Calculations with PBE in Quantum ESPRESSO are used to find the biaxial strain in the (0001) plane at which the minimum direct gap of BeTe (wurtzite) comes to 2.55 eV, within 0.02 eV. For this question, results can be obtained at -1.5, -0.75, 0, +0.75 and +1.5 % only.

A first run was made at 0 %, giving 2.75 eV. A second run at -1.5 % was needed, because the value was too high and one run alone gives no direction. It yielded 2.94 eV.

The linear estimate based on the last two runs is about +1.58 %. Since +1.5 % is the nearest available setting, it was chosen, giving 2.56 eV. The value is accepted, since it falls within the tolerance of the target. The search ends after three runs.